This memo records a search for the biaxial strain in the (110) plane at which NbRh3 (Cu3Au type) has a Fermi velocity of 4.87 ×10⁵ m/s, within 0.02 ×10⁵ m/s, using r2SCAN-L in VASP. The set of permitted settings is -3, -1.5, 0, +1.5 and +3 %. Runs outside this set are not possible.

A first calculation at 0 % returns 5.03 ×10⁵ m/s. Too high. To establish the direction, the next run is at +1.5 %, which gives 4.87 ×10⁵ m/s. This is within tolerance of the target, and the search ends.